Using r2SCAN in GPAW 26.7.0, we vary the pressure for TlBiSe2 (R-3m) until its lattice parameter c comes to 22.4192 Å, within 0.0600 Å. Keep in mind that runs can be done only at 0, 1.5, 3 and 6 GPa.

We start at 0 GPa and obtain 22.7742 Å. The value so far is too high. Since pressure usually shortens the lattice parameters, the next run uses 1.5 GPa, which gives 22.4260 Å. This is within the tolerance, so the search ends here.